Searching crystals that contain strontium for a wanted elastic constant C33

Among 8 crystals that contain strontium, the task is to find one with an elastic constant C33 of 115.49 GPa, within 10.00 GPa. Candidates were run with PBEsol in VASP, one by one.

Earlier calculations give the following values of formation energy for the candidates.

```
candidate           formation energy (eV/atom)
SrAs2O6 (P-31m)                          -1.90
SrCaNb2O6 (P4/mmm)                       -2.92
BaSrHgAs2 (P3m1)                         -0.80
Sr6SbPN2 (P4/mmm)                        -0.92
SrTiO3 (I4/mcm)                          -3.29
SrPtTeO6 (P312)                          -1.54
BaSr2Ti3O9 (P-3m1)                       -3.27
Sr2CdSe2F2 (P-4m2)                       -2.44
```

Within crystals that contain strontium, the formation energy and the elastic constant C33 have mostly moved in opposite directions in earlier results: a higher formation energy, a lower elastic constant C33. That helps decide where to look. A first calculation for BaSrHgAs2 yields an elastic constant C33 of 47.34 GPa. The result lies below the target. We therefore moved to a lower formation energy and tried SrPtTeO6 (-1.54 eV/atom), which gives 110.80 GPa. So this is the crystal we were after, and no further candidates need checking.